# The thickness of a film with (110) faces at which MgO (rock salt) reaches the wanted ionisation energy

The aim was an ionisation energy of 4.446 eV for MgO (rock salt), within 0.010 eV, by adjusting the thickness of a film with (110) faces. All runs were PBE calculations in VASP. The calculations can only be run at 4.5, 10.5, 16.5 and 22.5 Å.

The first run, at 16.5 Å, gave 4.656 eV. Too high, then, though from one point there's no telling which way to go. I therefore did a second run at 22.5 Å, which came out at 4.657 eV. The value moved away from the target, so I went back the other way to 10.5 Å and got 4.651 eV. That was the right direction but not far enough. Continuing to 4.5 Å gave 4.448 eV. That falls within the tolerance, so no further runs were needed.